Target: maximum gap near the Fermi level of 0.51 eV, within 0.10 eV, among 11 point defects in crystals that contain germanium. Method PBEsol, program unnamed, one candidate per run.

The table below lists the distance to the site's neighbours for each candidate, as obtained in earlier calculations.

```
candidate   crystal structure                      defect  mean distance to neighbours (Å)
Ag2GeS3                Cmc2_1  In-doped, cell of 36 atoms                           2.4676
Zr3GeO8                  Cmmm  Sb-doped, cell of 48 atoms                           2.0774
ZrHfSiGeO8                I-4  Nb-doped, cell of 48 atoms                           2.1701
Mg2SiGeN4                P2_1  Al-doped, cell of 32 atoms                           1.9256
Al6Ge5                   R-3c  Ga-doped, cell of 66 atoms                           2.5715
Ti2Pt2SiGe              P-4m2  Co-doped, cell of 24 atoms                           2.4233
ZnAg2GeTe4                I-4  Ga-doped, cell of 32 atoms                           2.6259
CaTiGeO5                 C2/c   S-doped, cell of 32 atoms                           2.1078
ZrHfGeSnO8                I-4  Al-doped, cell of 48 atoms                           1.8357
Ca2GeO4                P2_1/c   N-doped, cell of 28 atoms                           1.8223
GeSnO4                     Pc  Al-doped, cell of 24 atoms                           1.7497
```

Among point defects in crystals that contain germanium, earlier results indicate that a larger distance to the site's neighbours mostly goes with a smaller maximum gap near the Fermi level. The choice of candidates was guided by this.

1. Al-doped Mg2SiGeN4 is calculated first: 3.05 eV.
2. Above target, hence a candidate with a larger distance to the site's neighbours: Ga-doped Al6Ge5 (distance to the site's neighbours 2.5715 Å) gives 0.23 eV.
3. By the linear estimate, the distance to the site's neighbours should be about 2.5074 Å. Nearest among the remaining crystals: In-doped Ag2GeS3, 2.4676 Å, giving 0.37 eV.
4. A straight line through the last two results puts the target at a distance to the site's neighbours of about 2.3637 Å. Of those left, Co-doped Ti2Pt2SiGe comes nearest (2.4233 Å) and gives 0.85 eV.

End of search, target 0.51 eV. The distance to the site's neighbours of the wanted crystal is placed between 2.4233 Å and 2.4676 Å by the results so far and by the guiding rule. None of the remaining candidates has a distance to the site's neighbours in this interval. Of the crystals computed, In-doped Ag2GeS3 came closest, with 0.37 eV.